**Picking one of the crystals of space group P4mm that contain antimony by its elastic constant C33**

The task is to find which of 10 crystals of space group P4mm that contain antimony reaches an elastic constant C33 of 68.9 GPa ±1.0 GPa. Candidates are run one by one with PET-OMAD-S in UPET.

Earlier calculations give the mean nearest-neighbour distance of each candidate:

| candidate | mean nearest-neighbour distance (Å) |
|---|---|
| Zn2PbSbP | 2.67 |
| K2Ca2SbAs | 3.13 |
| SrHfSb2Te2 | 3.04 |
| BaHfAg2Sb4 | 2.97 |
| BaZrAg2Sb4 | 2.97 |
| Li2PbBiSb | 2.91 |
| Cu4SbAs | 2.50 |
| BaScAg2Sb4 | 2.98 |
| BaNbAg2Sb4 | 2.92 |
| BaTiAg2Sb4 | 2.93 |

For crystals of space group P4mm that contain antimony, previous calculations show mean nearest-neighbour distance and elastic constant C33 mostly moving in opposite directions: a larger mean nearest-neighbour distance, a lower elastic constant C33. The choice follows from that.

First up: BaNbAg2Sb4, giving 71.7 GPa.

Since the value is too high, the next candidate is BaTiAg2Sb4, whose mean nearest-neighbour distance is larger (2.93 Å). Result: 68.7 GPa.

That is the one, so no further candidates need to be checked.